# The maximum zone-centre phonon frequency without LO shift of crystals that contain nickel: a targeted search

The question is which of 12 crystals that contain nickel has a maximum zone-centre phonon frequency without LO shift of 352.2 cm⁻¹, within 6.0 cm⁻¹. We calculate the maximum zone-centre phonon frequency without LO shift for one candidate at a time, with MACE-MPA-0 in MACE. Earlier calculations already give the mean nearest-neighbour distance for every candidate. These values are collected in the following table.

| candidate | structure | mean nearest-neighbour distance (Å) |
|---|---|---|
| NiCu2Pt | R-3m | 2.54 |
| Ni3SO6 | R3 | 1.80 |
| NiPdSi | P3m1 | 2.35 |
| Fe3NiSi8 | Pmmm | 2.32 |
| NiPd5Si3 | Amm2 | 2.44 |
| NiRuGe4 | R-3m | 2.50 |
| MnFe2Ni5Pd4 | Pmm2 | 2.57 |
| FeCoNi2 | R3m | 2.42 |
| NiCuIr | P3m1 | 2.54 |
| Al2NiAg | R3m | 2.59 |
| Ni6PdPtSi8 | Pm | 2.31 |
| Mn2ZnNi4Ge | C2/m | 2.52 |

Earlier results for crystals that contain nickel show that those with a larger mean nearest-neighbour distance mostly have a lower maximum zone-centre phonon frequency without LO shift. This guides the choice of the next candidate.

The first calculation, for Ni6PdPtSi8, gives 388.1 cm⁻¹. Since we are above the target, we move to a larger mean nearest-neighbour distance. NiPdSi, at 2.35 Å, gives 350.9 cm⁻¹. The search is complete: this is the crystal we were after, found after two runs.